The search looked for a minimum direct gap of 2.27 eV, within 0.20 eV, among 12 crystals that contain lutetium. Each candidate was calculated in turn in GPAW 26.7.0 at the HSE06@PBE level. The geometries used here came from an earlier relaxation with PBEsol. The following table gives the known mean atomic mass of each candidate.

| candidate | structure | mean atomic mass (u) |
|---|---|---|
| LuYAl2O6 | R32 | 41.38 |
| LuYO3 | I4/mcm | 62.37 |
| LuF3 | P-3c1 | 57.99 |
| Lu2H2C | I-4m2 | 72.79 |
| Lu2MgS4 | spinel | 71.78 |
| LuSeF | R-3m | 90.98 |
| LuAlO3 | P6_3/mmc | 49.99 |
| LiLuO2 | R-3m | 53.48 |
| LuGaO3 | C2/m | 58.54 |
| NaLuC4 | Cm | 41.00 |
| Ba2LuSbO6 | Fm-3m | 66.74 |
| Lu2AlGaS5O | Cm | 62.29 |

Among crystals that contain lutetium, a higher mean atomic mass had mostly gone with a smaller minimum direct gap in earlier results. The choice was guided by this.

The calculation for LuYO3, the starting candidate, gave 4.66 eV.

Since the value exceeded the target, the next candidate was Lu2H2C, with a higher mean atomic mass of 72.79 u. Its result was 2.18 eV.

With this result the crystal sought was found, and no further candidates were calculated.